For Sn3C5 (P-43m), we search for the share of C replaced by Ge that yields a volume per atom of 20.98 Å³ within 0.70 Å³, running PBEsol calculations in GPAW 26.7.0. Runs are available at 0, 40, 60, 80 and 100 % and at no other settings.

At 40 %, the first calculation yields 18.17 Å³. The first value is too low, but the way up is not yet clear. A run at 60 % gives 20.97 Å³. With this result inside the tolerance, the search concludes.